We look for the biaxial strain in the (010) plane that brings the in-plane stress of ScAlO3 (Pnma) to 4.49 GPa, to within 0.50 GPa, with PET-OMat-S calculations run in UPET. Only -1.5, -0.75, +0.75 and +1.5 % are available as settings for the runs.

Starting point: −0.75 %, giving −3.07 GPa.

The value so far is too low. Since more stretching needs more tensile stress, the next setting is +0.75 %, which gives 2.87 GPa.

A straight line through the last two results points to roughly +1.16 %. We take +1.5 %, the nearest setting available, and get 5.53 GPa.

The search ends without a match. +0.75 % and +1.5 % are adjacent settings whose results bracket 4.49 GPa, but neither is within the tolerance. Closest: +1.5 %, giving 5.53 GPa. A straight line between the two reaches the target near +1.21 %.